## The ionisation energy of films with (10-11) faces and a search for a chosen value

The question here was which of the 13 films with (10-11) faces reaches an ionisation energy of 5.236 eV to within 0.100 eV. I used r2SCAN in the unnamed code and calculated the candidates one after the other.

Earlier calculations give the mean nearest-neighbour distance for every candidate. I list them below.

| candidate | crystal structure | film | mean nearest-neighbour distance (Å) |
|---|---|---|---|
| Hf2CN4(10-11) | P-3m1 | 11.3 Å | 1.710 |
| CoAs2O6(10-11) | P-31m | 12.1 Å | 1.827 |
| Ca2SF2(10-11) | P-3m1 | 9.0 Å | 2.303 |
| SrTa2O6(10-11) | P-31m | 10.4 Å | 1.968 |
| CaSnO3(10-11) | R-3 | 9.1 Å | 2.059 |
| TiNiO3(10-11) | R-3 | 8.4 Å | 1.856 |
| Zr2Ge4SO11(10-11) | – | 12 Å, S at the surface | 1.891 |
| BaCd2As2(10-11) | P-3m1 | 10.4 Å | 2.791 |
| Sc2O3(10-11) | P-3m1 | 10.3 Å | 1.983 |
| SnSb2Te2S2(10-11) | R-3m | 10.6 Å | 2.697 |
| TiZnO3(10-11) | R-3 | 12.5 Å | 1.870 |
| ZnGeO3(10-11) | R-3 | 16.5 Å | 1.856 |
| SrMg2As2(10-11) | P-3m1 | 16.9 Å | 2.754 |

For films with (10-11) faces, earlier results suggest that the ionisation energy is mostly lower when the mean nearest-neighbour distance is larger. I used this rule to pick candidates. The first candidate I calculated was ZnGeO3(10-11), and its ionisation energy came out as 7.319 eV. The value was too high. I therefore picked Ca2SF2(10-11), with a larger mean nearest-neighbour distance of 2.303 Å, and got 2.371 eV. A straight line through the last two results puts the target at a mean nearest-neighbour distance of about 2.044 Å. Of the candidates left, CaSnO3(10-11) (2.059 Å) comes nearest, and it gave 5.232 eV. So this is the crystal I was searching for, and I stopped at this point.